Progress report: searching crystals that contain hafnium for a given band gap

The question is which of 10 crystals that contain hafnium has a band gap of 0.74 eV, within 0.03 eV. I answer it by calculating the candidates one after another with rVV10 in VASP. The starting point was a set of structures relaxed earlier with PBE+D3(BJ). Here is the mean atomic mass of every candidate, known in advance.

<table>
<tr><th>candidate</th><th>mean atomic mass (u)</th></tr>
<tr><td>ZrHf3S8 (C2/m)</td><td>73.6</td></tr>
<tr><td>Hf3TiTe4Se4 (P3m1)</td><td>117.5</td></tr>
<tr><td>HfTaTe2Se2 (Pm)</td><td>128.8</td></tr>
<tr><td>Hf2SeS3 (Cm)</td><td>88.7</td></tr>
<tr><td>HfSnSe2S2 (P2/m)</td><td>86.5</td></tr>
<tr><td>HfTeS (P3m1)</td><td>112.7</td></tr>
<tr><td>Hf3SeS5 (Cm)</td><td>86.1</td></tr>
<tr><td>ZrHfS4 (C2/m)</td><td>66.3</td></tr>
<tr><td>Hf2Sn2Se3S5 (Cm)</td><td>82.6</td></tr>
<tr><td>ZrHf2PtS8 (P-1)</td><td>75.0</td></tr>
</table>

Among crystals that contain hafnium, earlier results show that a higher mean atomic mass mostly goes with a smaller band gap. I let this guide which candidate to try.

I started with Hf2SeS3. Its band gap comes out as 0.67 eV.

Since the result is too low, I moved to Hf3SeS5, whose mean atomic mass is lower at 86.1 u. The result is 0.72 eV.

With this result, I have found the crystal I was looking for, after two runs.